Finding the share of Ga replaced by Al that gives MgGa4CdO8 (F-43m) a chosen band gap

This section searches for the share of Ga replaced by Al that brings the band gap of MgGa4CdO8 (F-43m) to 5.264 eV, to within 0.070 eV, using HSE06@PBE calculations in GPAW. The crystal structures had been relaxed with PBEsol before these calculations. For this question the available settings are 0, 25, 50, 75 and 100 %. No other values can be computed.

The search starts at 50 %, with a result of 4.447 eV. This is too low. With only one run, the direction is not yet known, so a second run is made at 0 %. It gives 3.882 eV. Going in the other direction, the next run at 75 % gives 4.806 eV. The last step went the right way but not far enough, so the next run is at 100 %, further on. It gives 5.291 eV. The result lies within the tolerance, and the search stops here.